# Selecting from crystals that contain lithium by transverse speed of sound

The question is which of 8 crystals that contain lithium reaches a transverse speed of sound of 0.955 km/s, with a tolerance of 0.100 km/s. Candidates are calculated individually with PET-MAD-S 1.6 in UPET.

Earlier calculations provide the mean nearest-neighbour distance of all candidates. They are collected in the table below.

\begin{tabular}{lr}
\hline
candidate & mean nearest-neighbour distance (Å) \\
\hline
Li2AlInTe4 (I-4) & 2.68 \\
Li3AgB4C4 (P2/m) & 1.87 \\
LiAg4Sb2 (R-3m) & 2.85 \\
LiF (rock salt) & 2.00 \\
Ba2Li2AsP (Pmm2) & 2.84 \\
LiNbO3 (R3c) & 1.91 \\
LiAgGeS3 (P2\_1) & 2.29 \\
Li4BrCl3 (Pm-3m) & 2.61 \\
\hline
\end{tabular}

The candidates are crystals that contain lithium. For such crystals that contain lithium, earlier results link a larger mean nearest-neighbour distance with a lower transverse speed of sound in most cases. The choice relies on this link.

Starting with Ba2Li2AsP, the result is 2.388 km/s. To bring the value down, LiAg4Sb2 is calculated next, with a larger mean nearest-neighbour distance of 2.85 Å. It yields 1.022 km/s. The calculation for LiAg4Sb2 gives 1.022 km/s, which meets the target of 0.955 km/s after two runs.